The target is a formation energy of -0.4402 eV/atom, within 0.0900 eV/atom. There are 12 crystals of space group Pmn2_1 to choose from. Each is calculated in turn with HSE06 in the unnamed code.

The table below shows the volume per atom for each candidate. The values come from earlier calculations.

<table>
<tr><th>candidate</th><th>volume per atom (Å³)</th></tr>
<tr><td>PdPtSiGe</td><td>15.478</td></tr>
<tr><td>FeAg2GeSe4</td><td>25.295</td></tr>
<tr><td>ScGaO3</td><td>11.543</td></tr>
<tr><td>YSc3O6</td><td>11.061</td></tr>
<tr><td>ScInO3</td><td>11.066</td></tr>
<tr><td>VSnO4</td><td>12.103</td></tr>
<tr><td>HfNiSi2</td><td>13.969</td></tr>
<tr><td>TiNiSi2</td><td>12.766</td></tr>
<tr><td>CoPtSiGe</td><td>13.816</td></tr>
<tr><td>NbVO4</td><td>12.306</td></tr>
<tr><td>ZrNiSi2</td><td>14.181</td></tr>
<tr><td>NiPtSi2</td><td>13.459</td></tr>
</table>

Among crystals of space group Pmn2_1, a larger volume per atom mostly goes with a higher formation energy. This follows from earlier results and guides the search.

First, HfNiSi2 is calculated. The result is -0.5970 eV/atom.

Since the value is too low, we move to a larger volume per atom. The candidate is ZrNiSi2 (14.181 Å³), which gives -0.6902 eV/atom.

Against the rule of thumb, ZrNiSi2 gives a value further from the target. The volume per atom does not tell the whole story. We continue. Since the value is too low, we move to a larger volume per atom. The candidate is PdPtSiGe (15.478 Å³), which gives -0.6681 eV/atom.

The result is below the target. The next choice is FeAg2GeSe4, with a larger volume per atom of 25.295 Å³. It gives -0.3997 eV/atom.

The result is close enough to the target of -0.4402 eV/atom. This crystal is the answer, found after four runs.